The question addressed is at which biaxial strain in the (111) plane the volume per atom of ZrCu (CsCl type) comes to 16.289 Å³, within 0.040 Å³. It is answered with LDA calculations in Quantum ESPRESSO 7.5. Only the settings -1.5, 0, +1.5 and +3 % are available for runs.

At +1.5 %, a value of 16.500 Å³ is obtained in the first run. Because stretching a crystal usually gives it more volume, and the value so far is too high, the search was moved to 0 %. A value of 16.262 Å³ was found. The search is concluded after two runs. The setting 0 % gives 16.262 Å³, which meets the target of 16.289 Å³. Interpolation between the runs places exactly 16.289 Å³ at about +0.17 %.